## Screening crystals of space group P-6m2 by their maximum zone-centre phonon frequency without LO shift

Here 14 crystals of space group P-6m2 are checked one at a time for a maximum zone-centre phonon frequency without LO shift of 1347.38 cm⁻¹, to within 20.00 cm⁻¹, using SevenNet-l3i5 in SevenNet.

Here is the mean nearest-neighbour distance of each candidate, from earlier calculations.

| candidate | mean nearest-neighbour distance (Å) |
|---|---|
| MgAg4Ge | 2.7536 |
| EuAl9PdRh | 2.6158 |
| Zn2PF | 2.3440 |
| Eu2Sc2As2C | 2.6170 |
| Al2CuAgO4 | 1.9314 |
| Ru4SiPb | 2.5672 |
| GaFe6Sn | 2.5257 |
| Nb2WCN2 | 2.1852 |
| TiCo4Mo | 2.4560 |
| NbCo6Mo | 2.4868 |
| Y6MgAg | 3.3862 |
| SrAgCO3F | 1.8191 |
| VMo2C3 | 2.1589 |
| BaSrTi2S6 | 2.6168 |

Earlier results for crystals of space group P-6m2 show that those with a larger mean nearest-neighbour distance mostly have a lower maximum zone-centre phonon frequency without LO shift. We use this to choose the next candidate.

First up is NbCo6Mo, with a maximum zone-centre phonon frequency without LO shift of 268.64 cm⁻¹. Since the result is too low, we turn to SrAgCO3F, which has a smaller mean nearest-neighbour distance (1.8191 Å). It gives 1350.09 cm⁻¹. This is the crystal we were looking for, so the search stops here.